Screening of selenium-doped crystals for a specified change in volume per atom

This memo sets out a search among 13 selenium-doped crystals for a change in volume per atom of 0.830 % within 0.100 %, calculating one candidate at a time with r2SCAN+D3(BJ) in VASP.

Earlier calculations give the following values of distance to the site's neighbours for the candidates.

| candidate | crystal structure | defect | mean distance to neighbours (Å) |
|---|---|---|---|
| GaS | P6_3/mmc | Se-doped, cell of 32 atoms | 2.425 |
| Ga2AsN | P-4m2 | Se-doped, cell of 32 atoms | 2.573 |
| WMo3S8 | Pmm2 | Se-doped, cell of 24 atoms | 2.519 |
| MgI2 | CdI2 type | Se-doped, cell of 27 atoms | 2.646 |
| Hf3Te2 | I4/mmm | Se-doped, cell of 25 atoms | 2.751 |
| HfS2 | CdI2 type | Se-doped, cell of 27 atoms | 2.658 |
| HfSiTe | P4/nmm | Se-doped, cell of 24 atoms | 2.749 |
| SbI3 | R-3 | Se-doped, cell of 32 atoms | 2.610 |
| TaMoS4 | Pmmn | Se-doped, cell of 24 atoms | 2.565 |
| GeS2 | P4_2/nmc | Se-doped, cell of 24 atoms | 2.353 |
| BiI | C2/m | Se-doped, cell of 24 atoms | 2.738 |
| Mo2TeS3 | P3m1 | Se-doped, cell of 24 atoms | 2.514 |
| WMoTeS3 | P3m1 | Se-doped, cell of 24 atoms | 2.540 |

For selenium-doped crystals, previous results indicate that the change in volume per atom is mostly smaller where the distance to the site's neighbours is larger. The choice of the next candidate follows this trend.

We began with Se-doped SbI3, which gives -1.860 %. This is below the target, so a crystal with a smaller distance to the site's neighbours was chosen next: Se-doped GaS, whose distance to the site's neighbours is 2.425 Å. It gives 0.846 %. This crystal fits the target, and the search stops here.